**Finding the biaxial strain in the (10-10) plane that sets the mean nearest-neighbour distance of AlBAsN (R3m)**

For AlBAsN (R3m), we search for the biaxial strain in the (10-10) plane that gives a mean nearest-neighbour distance of 1.790 Å within 0.001 Å. The runs use PBEsol+D3 in GPAW. Calculations are available only at 0, +0.8, +1.6 and +2.4 %.

We start at 0 %. This gives 1.786 Å. Because stretching a crystal usually moves its atoms apart, a result that is too low points to +1.6 %. That setting gives 1.794 Å. A straight line through the last two runs reaches the target at about +0.80 %. The nearest available setting is +0.8 %. It gives 1.790 Å. The target is reached within the tolerance. In total, three runs were made.

The table below lists all runs in the order in which they were made.

| strain (%) | mean nearest-neighbour distance (Å) |
|---|---|
| 0 | 1.786 |
| 1.6 | 1.794 |
| 0.8 | 1.790 |